# On the biaxial strain in the (100) plane required for a given density of In3CuAg2Sn2 (Pm)

This section seeks the biaxial strain in the (100) plane that brings the density of In3CuAg2Sn2 (Pm) to 7.95 g/cm³ within 0.01 g/cm³, using a series of r2SCAN calculations in VASP. The set of settings at which calculations were possible is limited to -1.5, 0, +1.5 and +3 %.

The starting point is +1.5 %, for which the calculation returns 7.98 g/cm³. The value obtained so far is too high. Since stretching a crystal usually lowers its density, the next run uses +3 %, which gives 7.95 g/cm³. This value meets the target of 7.95 g/cm³ within the tolerance, so no further runs are required.